Task: among 11 films with (11-20) faces, find one with a surface energy of 0.493 J/m² to within 0.090 J/m². Candidates are calculated one after another with PBEsol in GPAW 26.7.0.

For a start, here is the mean nearest-neighbour distance of each candidate from earlier calculations.

| candidate | crystal structure | film | mean nearest-neighbour distance (Å) |
|---|---|---|---|
| MgHgSe2(11-20) | R3m | 6.4 Å | 2.552 |
| NaS(11-20) | P6_3/mmc | 6.7 Å | 2.444 |
| TiWC(11-20) | P3m1 | 4.5 Å | 2.034 |
| SiC(11-20) | P3m1 | 4.6 Å | 1.684 |
| Al2Cu(11-20) | CdI2 type | 5.7 Å | 2.467 |
| WP(11-20) | WC type | 6.4 Å | 2.407 |
| PbS(11-20) | NiAs type | 6.1 Å | 2.853 |
| AgInTe2(11-20) | P3m1 | 9.1 Å | 2.730 |
| YAuGe(11-20) | P6_3mc | 4.4 Å | 2.743 |
| SrGe2(11-20) | CdI2 type | 10.3 Å | 2.754 |
| AlAs(11-20) | wurtzite | 8.1 Å | 2.429 |

In earlier results for films with (11-20) faces, those with a larger mean nearest-neighbour distance mostly showed a lower surface energy. So we lean on the mean nearest-neighbour distance when choosing.

First candidate: TiWC(11-20), with a surface energy of 3.515 J/m². Too high, so we chose PbS(11-20), with a larger mean nearest-neighbour distance of 2.853 Å. It gives 0.554 J/m². So this crystal is the one the search was after. Done after two runs.